Among 10 crystals of space group Cm, we want one with a band gap of 1.76 eV, give or take 0.09 eV. The calculations use r2SCAN in VASP and treat one candidate per run. Before these calculations, the structures had been relaxed with PBEsol.

The table below lists the mean atomic mass of each candidate, which is already known.

```
candidate,mean atomic mass (u)
CaMg2CdS4,41.2
Al5GaAs6,54.5
Mg3SnO4,32.0
Bi2Sb2Te3S3,114.0
AlInS3,47.6
K4AgAuP2,65.4
HfTiN2O,54.1
In4Ag6AuPd,117.5
Al5Sb2As3,60.3
Sn2TeS,99.3
```

The search is guided by a trend seen in earlier results for crystals of space group Cm. Those with a higher mean atomic mass mostly have a smaller band gap.

1. First up is K4AgAuP2, with a result of 1.27 eV.
2. Since the value is too low, we pick HfTiN2O, whose mean atomic mass is lower at 54.1 u. The calculation gives 1.87 eV.
3. A linear estimate based on the last two results points to a mean atomic mass of about 56.2 u. The nearest candidate still available is Al5GaAs6, with 54.5 u. It gives 1.78 eV.

That settles it after three runs: this crystal is the one we were looking for.